The study searches 12 crystals of space group R3m that contain antimony for one with a Debye temperature of 205.9 K, within 6.0 K. We compute the Debye temperature for one candidate after another, using SevenNet-0 in SevenNet 0.13.0.

For every candidate, we know the mean atomic mass in advance, as the table shows.

```
candidate    mean atomic mass (u)
In5SbAs2P2                   90.8
BaZrNi2Sb2                   98.2
Al2Ga5SbAs6                  69.6
Ga5Sb2As2P                   77.3
Al2In2SbAs3                  78.8
GaAlSb2                      85.1
In7Cu4Sb                     98.3
Nb2MnCoSb2                   90.5
Al7Sb2As2P3                  48.2
AlB4Sb4N                     57.1
In4CdSb4S                   109.1
GaIn6Sb7                    115.1
```

Among crystals of space group R3m that contain antimony, a higher mean atomic mass mostly goes with a lower Debye temperature, according to earlier results. The search uses this to pick the next candidate.

In7Cu4Sb comes first and gives 143.1 K. The value falls short, so we move to Ga5Sb2As2P, with a lower mean atomic mass of 77.3 u. It returns 217.6 K. A linear estimate from the last two results suggests a mean atomic mass of about 80.6 u. Among those left, Al2In2SbAs3 is nearest, at 78.8 u. Its result is 227.1 K. The result for Al2In2SbAs3 moves away from the target, against the rule of thumb, so the mean atomic mass is not all that counts. The search goes on. Since the value lies above the target, we choose a higher mean atomic mass and calculate GaAlSb2 (85.1 u), which gives 203.5 K. This crystal is the one the search looks for, so it ends here.